### MgZn3O4 (P3m1): mean nearest-neighbour distance against biaxial strain in the (0001) plane

Problem: find the biaxial strain in the (0001) plane for which the mean nearest-neighbour distance of MgZn3O4 (P3m1) equals 1.992 Å within a tolerance of 0.001 Å. Calculations use PET-OMat-S in UPET 0.3.1. Consider only -1, -0.5, 0, +0.5 and +1 %, since runs at any other setting are not possible here.

The run at +0.5 % returns 2.004 Å.

The value so far is too high. Since stretching a crystal usually moves its atoms apart, the next setting is 0 %. It gives 2.000 Å.

From the last two runs, a linear estimate gives −1.00 %. The run at the nearest setting, −1 %, yields 1.992 Å.

The result is within the tolerance of the target value, so no further run is needed. The search took three runs.